# ZrWC (P3m1): Fermi velocity as controlled by biaxial strain in the (11-20) plane

The question addressed here is what biaxial strain in the (11-20) plane gives ZrWC (P3m1) a Fermi velocity of 2.157 ×10⁵ m/s, to within 0.020 ×10⁵ m/s. Each step is a calculation with PBE, carried out in GPAW. The available settings are limited to -2.25, -1.5, -0.75 and 0 %.

At 0 %, the starting point, the result is 2.054 ×10⁵ m/s.

An undershoot at the very first run, which used the outermost setting, leaves a single direction open. Moving one step in that direction, to −1.5 %, gives 2.207 ×10⁵ m/s.

From a linear estimate the target should lie at roughly −1.01 %. The run is made at −0.75 %, the closest available setting, and returns 2.123 ×10⁵ m/s.

The search closes with no setting found. −0.75 % gives the closest result, 2.123 ×10⁵ m/s, and is one of the two neighbouring settings −1.5 % and −0.75 % whose results bracket 2.157 ×10⁵ m/s. Joining those results with a straight line gives about −1.05 % for the target.